**In search of the right pressure: the lattice parameter c of Cd3BiAs2N (P-6m2)**

Calculations with PBE, performed in SIESTA, are used to locate the pressure at which Cd3BiAs2N (P-6m2) has a lattice parameter c of 11.019 Å, within 0.020 Å. Within this study, a crystal can be computed at 0, 1.5, 3, 4.5 and 6 GPa only.

Starting at 0 GPa gives a value of 11.328 Å. It is well established that pressure usually shortens the lattice parameters. As the current result was too high, the setting 3 GPa was the sensible next choice, and it returned 11.153 Å. Drawing a straight line through the last two points places the target near 5.3 GPa. The run is made at 6 GPa, the nearest possible setting, and returns 11.024 Å. That is close enough to the target of 11.019 Å, so the search stops after three runs.